Tuning the band gap of Ba3ZnN2O (P4/mmm) by thickness of a film with (110) faces

The question here concerns Ba3ZnN2O (P4/mmm): for what thickness of a film with (110) faces is its band gap equal to 0.79 eV, within 0.02 eV? I address it with r2SCAN, as implemented in the unnamed code. Calculations are available only at the following settings: 5.7, 8.6, 11.5 and 14.4 Å.

The run at 5.7 Å, with which I began, gives 0.93 eV.

I began at one end of the range of settings, and the result there was too high. All remaining candidates lie on the opposite side, so the second run uses 11.5 Å. It gives 0.69 eV.

The results at 5.7 Å and 11.5 Å fall on either side of the target. A run at 8.6 Å, between them, gives 0.78 eV.

This meets the target of 0.79 eV within the tolerance, which concludes the search.